**Share of Zn replaced by Hg required for a target lattice parameter a in ZnSe (wurtzite)**

For ZnSe (wurtzite), runs with r2SCAN in the unnamed code were used to locate the share of Zn replaced by Hg that gives a lattice parameter a of 4.2522 Å ± 0.0200 Å. The search is restricted to the computed settings, namely 0, 25, 50, 75 and 100 %.

The first run, at 100 %, gives 4.3736 Å.

A value that is too high at the outermost setting leaves only one direction open. This was the outcome of the first run, and the search continued with 75 %, which gave 4.2592 Å. With this result the target of 4.2522 Å is met within the tolerance, and the search ends.